The task is to find, among 11 crystals of space group I-42m, a crystal with an effective hole mass of 0.256 mₑ, give or take 0.040 mₑ. Calculations with r2SCAN, carried out in VASP 6.6.1, are made for one candidate after another. Each candidate's band gap is available from earlier calculations, and the table that follows sets these values side by side.

| candidate | band gap (eV) |
|---|---|
| Zr3TiO8 | 3.837 |
| MgAl2Se4 | 2.690 |
| Ga2CdGeAs4 | 0.419 |
| Ga3InN4 | 1.356 |
| Ga2CdSiAs4 | 0.779 |
| ZnAu2SiS4 | 0.771 |
| Ga4SbAsP2 | 0.973 |
| GaCd2AgS4 | 1.427 |
| Zn3CdO4 | 0.689 |
| In2CdSnP4 | 0.903 |
| SrCaZr2O6 | 4.322 |

Among crystals of space group I-42m, a larger band gap has mostly gone together with a larger effective hole mass in earlier results, and the search uses this to decide which candidate to try.

1. For the first candidate, Ga2CdSiAs4, the effective hole mass is found to be 0.126 mₑ.
2. Because the last value is too low, the next candidate should have a larger band gap. Ga4SbAsP2, at 0.973 eV, is chosen and yields 0.155 mₑ.
3. The result falls short of the target. We therefore choose GaCd2AgS4, with its larger band gap of 1.427 eV, and the calculation gives 0.549 mₑ.
4. Because the last value is too high, the next candidate should have a smaller band gap. Ga3InN4, at 1.356 eV, is chosen and yields 0.312 mₑ.

At this point the search comes to an end without finding the crystal it was after. Both the guiding rule and the earlier results indicate a band gap between 0.973 eV and 1.356 eV, but among the candidates not yet tried there is none whose band gap lies between these bounds. The closest of the computed values was that of Ga3InN4, namely 0.312 mₑ.